**Search among crystals that contain mercury for a target band gap**

Among 10 crystals that contain mercury, I searched for one whose band gap equals 0.9 eV to within 0.1 eV, using r2SCAN+D3(BJ) calculations in GPAW, one candidate at a time. The structures used here are those obtained from an earlier relaxation with PBEsol.

The following table lists the mean atomic mass of each candidate, which was known before the search.

```
candidate           mean atomic mass (u)
Ga2HgS4 (I-4)                         67
ZnHgS2 (P3m1)                         83
Hg2TeSe (P-4m2)                      152
Cd3HgTe2SeS (P3m1)                   113
K2HgCl2F2 (I4/mmm)                    55
Cd3Hg3Se5S (P3m1)                    114
Hg3SeS2 (I-4m2)                      124
Zn2HgSn (F-43m)                      113
MgHgS2 (P6_3mc)                       72
Al2HgS4 (I-4)                         55
```

I picked the next candidate using a trend seen in earlier results for crystals that contain mercury, where those with a higher mean atomic mass mostly have a smaller band gap.

1. For the first candidate, Al2HgS4, the calculation gives 2.7 eV.
2. Since the result exceeds the target, the next candidate has a higher mean atomic mass. I took Cd3HgTe2SeS (113 u) and obtained 0.2 eV.
3. To raise the result, I turned to ZnHgS2, which has a lower mean atomic mass of 83 u. Its result is 0.9 eV.

This crystal is therefore the one I was looking for.